## On the biaxial strain in the (10-10) plane required for a given mean nearest-neighbour distance of Zr3Hf2C5 (R-3m)

Calculations with PET-OMat-S, performed in UPET 0.3.1, are used to determine the biaxial strain in the (10-10) plane at which Zr3Hf2C5 (R-3m) attains a mean nearest-neighbour distance of 2.3223 Å, to within 0.0008 Å. The set of settings at which calculations were possible is limited to -1, -0.5, 0, +0.5 and +1 %.

The search begins at 0 %, where the value obtained is 2.3384 Å. The search has so far produced a value that is too high. As stretching a crystal usually moves its atoms apart, the next run is made at −1 %, which returns 2.3223 Å. With this result inside the tolerance, the search is complete after two runs.